Calculations with PBE in GPAW are used to locate the biaxial strain in the (0001) plane at which Ti3SiC2 (P6_3/mmc) has a mean nearest-neighbour distance of 2.226 Å, within 0.001 Å. Calculations are available only at -1.6, -0.8, 0, +0.8 and +1.6 %.

The search starts at 0 %, where the result is 2.211 Å.

It is known that stretching a crystal usually moves its atoms apart. Given a result that is too low, the search continued with +0.8 %, which gave 2.218 Å.

A straight line through the last two runs reaches the target at about +1.71 %. The nearest available setting is +1.6 %, which gives 2.226 Å.

The value falls within the tolerance, which ends the search after three runs.